# Determination of the share of Ga replaced by In at which Ga2SbAs (P-4m2) attains a specified volume per atom

This record addresses the following question: at which share of Ga replaced by In does the volume per atom of Ga2SbAs (P-4m2) reach 27.1 Å³, within 0.3 Å³? The answer is determined by calculations with PBEsol in GPAW 26.7.0. The search is restricted to the computed settings, namely 0, 25, 50, 75 and 100 %.

The run at 50 %, the first of the series, gives 28.3 Å³.

The result lies above the target. To establish the direction, a second calculation is performed at 100 %, which yields 31.1 Å³.

A straight line through the last two runs reaches the target at about 29 %. The nearest available setting is 25 %, which gives 27.0 Å³.

The search therefore ends, having required three runs in total.